Which of 9 crystals that contain iron has a mean nearest-neighbour distance of 1.49 Å, within 0.03 Å? This was determined by calculating the mean nearest-neighbour distance of one candidate at a time in GPAW with PBEsol. For each candidate, the mean atomic mass is already available:

| candidate | structure | mean atomic mass (u) |
|---|---|---|
| Ga6FeMo | C2/m | 71.27 |
| RbZrFeAs2 | I-4m2 | 76.48 |
| CrIn2FeCu4 | R-3m | 73.96 |
| VMn2FeO6 | P4/mmm | 31.27 |
| AlFe2Co3 | P-3m1 | 52.58 |
| MnFeSi | P6_3/mmc | 46.29 |
| Ba2FeHgO4 | P4/mmm | 74.39 |
| CdFeC2O6 | R-3 | 28.83 |
| FeCo3 | Cu3Au type | 58.16 |

For crystals that contain iron, earlier results show that a higher mean atomic mass mostly goes with a larger mean nearest-neighbour distance. This was used to guide the choice.

The search begins with MnFeSi. Its mean nearest-neighbour distance comes out as 2.34 Å. As the result is above the target, CdFeC2O6 was chosen next for its lower mean atomic mass (28.83 u). This gives 1.47 Å. The search therefore stops here, since this is the crystal that was sought.